Using r2SCAN in VASP 6.6.1, we searched for the biaxial strain in the (10-10) plane that brings the density of Na2Sb4O11 (R-3c) to 5.942 g/cm³, with a tolerance of 0.010 g/cm³. The set of settings we were able to run comprises -1, 0, +1 and +2 % and nothing else.

The search opened with a run at +1 %, which gave 5.821 g/cm³. The value obtained so far was too low, and since stretching a crystal usually lowers its density, the search moved to 0 %, which gave 5.884 g/cm³. A linear estimate from the latest two points places the target at roughly −0.9 %, and the run at the nearest setting, −1 %, returned 5.946 g/cm³. This lies within the tolerance, so the search ended here after three runs.